The volume per atom of Sr2CaMoO6 (Fm-3m) is to be brought to 13.70 Å³, within 0.04 Å³, by adjusting the pressure. Each run is a PBEsol calculation in VASP 6.6.1. The settings open to calculation are restricted to 0, 2, 4, 6 and 8 GPa.

At 0 GPa, the starting point, the result is 13.90 Å³. Given that pressure lowers the volume per atom, a value that is too high points towards 2 GPa. The run at that setting gives 13.69 Å³. The result meets the target within the tolerance, and the search stops here, after two runs. Exactly 13.70 Å³ would correspond, on interpolation between the runs, to about 1.90 GPa.